The question is: what strain along [0001] under uniaxial stress brings the band gap of InAlN2 (P3m1) to 1.965 eV, to within 0.009 eV? The calculations use HSE06@PBE in GPAW 26.7.0. Before these calculations, the structures had been relaxed with PBEsol, which is a different method. For this question, the set of allowed settings is fixed: -1, -0.5, 0, +0.5 and +1 %.

We start at 0 %. The result is 2.052 eV.

The value is above the target. With only one run we cannot tell which way to move, so we try +1 %. The result is 1.962 eV.

This result is within the tolerance, and the search ends after two runs.

An interpolation between the runs places exactly 1.965 eV at about +0.967 %.